We look for a change in volume per atom of 1.996 %, within 0.200 %, among 14 point defects in crystals that contain carbon. Each candidate gets its own r2SCAN calculation in VASP 6.6.1. The table lists the distance to the site's neighbours of each candidate from earlier calculations.

| candidate | crystal structure | defect | mean distance to neighbours (Å) |
|---|---|---|---|
| Ti3CN2 | P-3m1 | 8.33% Hf | 2.20 |
| Nb2AlMo2C3 | P6_3/mmc | 25% Cd | 3.08 |
| Hf4TaC5 | I4/m | 20% Cl | 2.52 |
| Nb2CN | R-3m | 12.5% Ti | 2.19 |
| Si5C | P-6m2 | 3.33% B | 1.69 |
| TiMoC2 | R-3m | V-doped, cell of 28 atoms | 2.13 |
| CaCN2 | R-3m | B-doped, cell of 32 atoms | 1.33 |
| Hf4CN3 | Cmmm | 12.5% Zr | 2.30 |
| Si3C | P-4m2 | 8.33% Sb | 2.47 |
| ZrHf3C4 | Pmmm | V-doped, cell of 32 atoms | 2.24 |
| Zr2Ti2C3N | R3m | 25% Nb | 2.25 |
| TaNbCN | P-6 | 11.1% P | 2.40 |
| V2AlC | P6_3/mmc | Pb-doped, cell of 32 atoms | 2.85 |
| V2W2MoC3N2 | Cm | 16.7% S | 2.28 |

The choice is guided by earlier results. For point defects in crystals that contain carbon, a larger distance to the site's neighbours mostly means a larger change in volume per atom. First comes V2W2MoC3N2 with 16.7% S. The calculated change in volume per atom is 4.263 %. Too high. Next comes V-doped TiMoC2, whose distance to the site's neighbours is smaller at 2.13 Å. Its result is −0.929 %. The last two results, joined by a straight line, suggest a distance to the site's neighbours of about 2.21 Å. Next is Ti3CN2 with 8.33% Hf, whose distance to the site's neighbours of 2.20 Å comes nearest. It gives 2.049 %. Its result lies within the tolerance of the target value, 1.996 %. This crystal is the one sought.